Target: a Sommerfeld coefficient of 9.250 mJ/(K²·mol of atoms) for VO2 (Pnma), within 0.050 mJ/(K²·mol of atoms). The setting varied is biaxial strain in the (010) plane, and each run uses PBEsol+DMFT in w2dynamics 1.1.5 on the bands of Quantum ESPRESSO 7.5. Each structure had first been relaxed with r2SCAN. DMFT describes the paramagnet at 600 K. The available settings are limited to -2.4, -1.6, -0.8 and 0 %.

A first run at -2.4 % yields 8.160 mJ/(K²·mol of atoms). The first run used a setting at one end of the available range, and its value was too low. Only settings on one side therefore remain, and the next is -1.6 %, which gives 8.722 mJ/(K²·mol of atoms). Drawing a straight line through the last two results gives about -0.85 %, so the next run is at -0.8 %, the nearest setting. It gives 8.767 mJ/(K²·mol of atoms). Moving on in the same direction to 0 % gives 9.218 mJ/(K²·mol of atoms). That meets the target of 9.250 mJ/(K²·mol of atoms) within the tolerance, and the search stops after four runs.

The table below gives every run, in chronological order.

```
strain (%)  Sommerfeld coefficient γ (mJ/(K²·mol of atoms))
-2.4                                                  8.160
-1.6                                                  8.722
-0.8                                                  8.767
0                                                     9.218
```